Which of 10 crystals of space group P2_1 has a mean nearest-neighbour distance of 2.042 Å, within 0.020 Å? The search answers this by calculating one candidate at a time with PET-MAD-S 1.6+D3(BJ) in UPET 0.3.1. The following table gives the mean atomic mass of each candidate, known beforehand.

| candidate | mean atomic mass (u) |
|---|---|
| HfTiO4 | 48.4 |
| Rb2B2SeS5 | 43.2 |
| ZrSiO4 | 30.6 |
| YTaO4 | 55.6 |
| Ru2SiGe | 75.7 |
| CuH4C5SN3 | 14.4 |
| ZrTiO4 | 33.8 |
| SbAsSeSI2 | 93.6 |
| ZrHfO4 | 55.6 |
| ScAlInN3 | 38.1 |

Within crystals of space group P2_1, the mean nearest-neighbour distance is mostly larger where the mean atomic mass is higher. This rule from earlier results directs the search.

1. Candidate 1 is ZrTiO4, with a mean nearest-neighbour distance of 1.982 Å.
2. The value is below the target. The next candidate should have a higher mean atomic mass. ScAlInN3 has 38.1 u, and it gives 1.967 Å.
3. ScAlInN3 does not follow the rule of thumb. Its result lies further from the target. Clearly the mean atomic mass is not the whole story, and the search continues. Since the result is too low, we pick a crystal with a higher mean atomic mass, namely HfTiO4 (48.4 u), and get 1.977 Å.
4. The target is higher than this. A higher mean atomic mass is needed. YTaO4, with 55.6 u, yields 2.028 Å.

The tolerance is met. The search ends after four runs.